**Matching a target isotopically pure lattice thermal conductivity at 300 K within a set of crystals of space group R-3c**

Search among 11 crystals of space group R-3c for an isotopically pure lattice thermal conductivity at 300 K of 6 W/(m K), within 1 W/(m K). Method: PBEsol in VASP, one candidate per run.

The transverse speed of sound of each candidate is known from earlier calculations:

| candidate | transverse speed of sound (km/s) |
|---|---|
| AlF3 | 4.450 |
| Al2O3 | 6.250 |
| ScBSe3 | 2.525 |
| InBO3 | 3.622 |
| Al2S3 | 4.385 |
| CaCO3 | 3.458 |
| ZnCO3 | 3.524 |
| ScBO3 | 4.832 |
| Al2Se3 | 2.962 |
| LuBO3 | 3.093 |
| AlBO3 | 6.319 |

Guide for the choice: in earlier results on crystals of space group R-3c, those with a higher transverse speed of sound mostly had a higher isotopically pure lattice thermal conductivity at 300 K.

InBO3 is calculated first: 16 W/(m K).

Above target. Al2Se3, whose transverse speed of sound is lower at 2.962 km/s, gives 6 W/(m K).

This is the crystal that was sought. The search ends.